The task is to pick out, among 13 crystals that contain nickel, one with a mean nearest-neighbour distance of 2.318 Å, within 0.010 Å. Each candidate is calculated in turn with PBE in CP2K 2026.2. What is known beforehand is the mean atomic mass of each crystal, listed in the table below.

| candidate | structure | mean atomic mass (u) |
|---|---|---|
| NiPtSiGe | Pmc2_1 | 89 |
| CoNiRu2Si8 | P2/m | 45 |
| Ni2PtIrSi4 | Pm | 77 |
| TiAlNi6 | P4/mmm | 53 |
| Al2NiRh | P4/mmm | 54 |
| NiPdRuSi6 | I4mm | 48 |
| Co2NiPtSi8 | R3m | 50 |
| NiIrRu2 | P3m1 | 113 |
| Ni3Ag2Sn2 | C2/m | 90 |
| Co2NiSi6 | Cmmm | 38 |
| NiPtRu2Ge4 | Pm | 93 |
| ZnNi3Si | Pm-3m | 54 |
| AlCdNiCu | F-43m | 65 |

Past results for crystals that contain nickel suggest that a higher mean atomic mass mostly comes with a larger mean nearest-neighbour distance. The search leans on that tendency when picking candidates.

For NiIrRu2, the first crystal tried, the result is 2.601 Å. The value lies above the target. A lower mean atomic mass is needed, and AlCdNiCu, with 65 u, gives 2.657 Å. With AlCdNiCu, the value went the wrong way, which shows that the mean atomic mass is not the only thing that matters. Even so, the search carries on. Being too high, the result points towards a lower mean atomic mass, so Co2NiSi6 is tried next. Its mean atomic mass is 38 u, and it yields 2.318 Å. This is within the tolerance of the target value, so this crystal is the answer.